Which of 11 crystals that contain oxygen has a volume per atom of 12.45 Å³, within 0.30 Å³? To answer this, I calculated the volume per atom of one candidate after another with PBE+U in VASP.

For all candidates, the mean atomic mass is known beforehand. The values are listed below.

| candidate | structure | mean atomic mass (u) |
|---|---|---|
| Ti2Nb6VO21 | Cm | 34.7 |
| MgMnSiO4 | Pnma | 24.5 |
| K2NaNi2O4 | C2/c | 31.4 |
| SrNi2Ge2O7 | Cmcm | 38.5 |
| BaHfFe2O6 | R-3c | 52.4 |
| Li6V7O14 | P-1 | 23.0 |
| BaV4In2O12 | I-4 | 40.1 |
| CoAgP2O7 | P2_1 | 31.0 |
| BaFe2Ge2O8 | P-3c1 | 40.2 |
| Cs2MnP2O7 | Cc | 41.2 |
| Mn5B3O9F | Cm | 26.1 |

To choose among the candidates, I relied on earlier results for crystals that contain oxygen: in these, the volume per atom is mostly larger where the mean atomic mass is higher. The first candidate is K2NaNi2O4, whose volume per atom comes out as 17.05 Å³. Since the result exceeds the target, the next candidate has a lower mean atomic mass. I took Li6V7O14 (23.0 u) and obtained 9.75 Å³. From a linear estimate based on the last two results, the target corresponds to a mean atomic mass near 26.1 u. The closest remaining candidate is Mn5B3O9F, with 26.1 u. Its result is 11.20 Å³. Linearly, the last two results suggest a mean atomic mass of roughly 28.8 u. The nearest remaining candidate, CoAgP2O7 (31.0 u), gives 13.23 Å³. The closest value I obtained was 13.23 Å³, for CoAgP2O7. Taken together with the rule used to guide the search, the results so far place the mean atomic mass of the wanted crystal between 26.1 u and 31.0 u. Because none of the remaining untried candidates lies in that window, the search ends here without a match.